# Finding the pressure at which Sr2CaWO6 (Fm-3m) reaches a target density

The aim here is to find the pressure at which the density of Sr2CaWO6 (Fm-3m) equals 6.038 g/cm³ to within 0.020 g/cm³. The calculations use vdW-DF-cx as implemented in SIESTA. Calculations are available only at 0, 2, 4, 6 and 8 GPa.

The first run, at 0 GPa, gives 5.863 g/cm³.

It is known that pressure raises the density. Given a result that is too low, the search continued with 4 GPa, which gave 6.030 g/cm³. The value falls within the tolerance, which ends the search after two runs.